### Setting the minimum direct gap of AlPO4 (I-4) by pressure

This search determines the pressure that brings the minimum direct gap of AlPO4 (I-4) to 6.608 eV (tolerance 0.020 eV). Each run is an AM05 calculation in Quantum ESPRESSO 7.5. Before the property calculations, each structure was relaxed with PBEsol. Runs are available only at 0, 4, 8 and 12 GPa.

At 4 GPa, the starting point, the result is 6.337 eV. Below target. A second point at 0 GPa is needed to see the direction and gives 5.863 eV. A straight line through the last two runs reaches the target at about 6.3 GPa. The nearest available setting, 8 GPa, gives 6.558 eV. The last step went the right way but not far enough, so the next run is at 12 GPa. It gives 6.614 eV. Result: 12 GPa, with 6.614 eV, meets the target of 6.608 eV. Between the runs, the interpolated setting for exactly 6.608 eV is about 11.57 GPa.